### Reaching a chosen band gap in AlBSbP (P3m1) by adjusting the strain along [0001] under uniaxial stress

The target is a band gap of 0.524 eV (within 0.009 eV) for AlBSbP (P3m1). Calculations with LDA in Elk locate the required strain along [0001] under uniaxial stress. All structures had previously been relaxed at the PBEsol level. The accessible settings are limited to 0, +0.8, +1.6 and +2.4 %.

A first calculation at +0.8 % returns 0.592 eV.

Above target after one run, the search continues at +2.4 %, with a result of 0.506 eV.

The results at +0.8 % and +2.4 % bracket the target. At +1.6 %, between them, the value is 0.549 eV.

For the target of 0.524 eV, the two neighbouring settings +1.6 % and +2.4 % give results on either side, both outside the tolerance. Closest among them is +2.4 %, with 0.506 eV. Drawing a straight line between the two results gives about +2.07 %.

In order of execution, the calculations discussed above are as follows.

```
strain (%)  band gap (eV)
0.8                 0.592
2.4                 0.506
1.6                 0.549
```